Using VASP with AM05, the mean nearest-neighbour distance was computed candidate by candidate to find which of 12 crystals of space group P-6m2 comes to 2.1668 Å within 0.0300 Å.

Already available for all candidates is the mean atomic mass, as listed here.

| candidate | mean atomic mass (u) |
|---|---|
| ZrVN2 | 42.5 |
| Co5Pd | 66.8 |
| LaPbP | 125.7 |
| MgSc2C2 | 27.6 |
| SrPbP | 108.6 |
| NbCo6Si2Ge4 | 61.0 |
| Ti3Mn3Sn2 | 68.2 |
| CaLiSn | 55.2 |
| La2Be3P4 | 47.6 |
| SiGe2 | 57.8 |
| In2Ni3Cu | 78.2 |
| Zr3Mn3Sn2 | 84.5 |

Earlier results for crystals of space group P-6m2 show that those with a higher mean atomic mass mostly have a larger mean nearest-neighbour distance. This trend guided the choice of candidates.

Calculation starts with Zr3Mn3Sn2, which gives 2.9407 Å. The value lies above the target. The search therefore moves to MgSc2C2, whose mean atomic mass of 27.6 u is lower, and obtains 2.1835 Å. Because this result lies within the tolerance, this crystal is the one sought, identified after two runs.